The aim here is to find the pressure at which BaSrZrTiO6 (Pmmm) has a density of 5.658 g/cm³, within 0.010 g/cm³, using rigid-ion Morse calculations in LAMMPS. The workflow supports runs at the following settings only: 0, 2, 4, 6 and 8 GPa.

The search begins with a run at 6 GPa. The result is 5.849 g/cm³. At this point the result is too high. It is known that pressure raises the density, so the search moves to 2 GPa, obtaining 5.728 g/cm³. A straight line through the last two runs reaches the target at about -0.3 GPa. The nearest available setting is 0 GPa, which gives 5.663 g/cm³. That is within the tolerance of the target value, and no further runs are needed.